One by one, 12 potassium vacancies can be calculated with PBEsol in VASP. The question is which of them has a defect formation energy of 0.95 eV, within 0.10 eV. Earlier calculations supply one number per candidate, the outward shift of the neighbours:

| candidate | crystal structure | defect | mean outward shift of neighbours (Å) |
|---|---|---|---|
| K4NiPtH4 | P4/mmm | K vacancy (5-fold site), cell of 29 atoms | 0.1 |
| KPt2S3 | R-3m | K vacancy, cell of 23 atoms | 0.0 |
| K2SnO3 | Pnma | K vacancy, cell of 23 atoms | 0.1 |
| KCdSb | P4/nmm | K vacancy, cell of 23 atoms | 0.0 |
| KNaTiO3 | C2/c | K vacancy, cell of 35 atoms | 0.1 |
| KHgAs | P6_3/mmc | K vacancy, cell of 23 atoms | 0.0 |
| K3Ca2SbO6 | Fddd | K vacancy (site 2 of 2), cell of 23 atoms | 0.1 |
| KBe2BO3F2 | R32 | K vacancy, cell of 35 atoms | 0.2 |
| KGa3 | I-4m2 | K vacancy (16-fold site), cell of 23 atoms | −0.1 |
| KMgBi | P4/nmm | K vacancy, cell of 23 atoms | 0.0 |
| KNaMg2As2 | P4mm | K vacancy, cell of 23 atoms | −0.1 |
| RbKSn2O3 | R-3m | K vacancy, cell of 27 atoms | 0.2 |

The search is guided by earlier results for potassium vacancies, in which a larger outward shift of the neighbours usually came with a higher defect formation energy.

For the K vacancy in KNaTiO3, the first candidate, the result is 4.03 eV.

The value is above the target, so the next choice is the K vacancy in KGa3, with a smaller outward shift of the neighbours of −0.1 Å, and it gives 0.87 eV.

The value lies within the tolerance, which makes this crystal the answer to the search.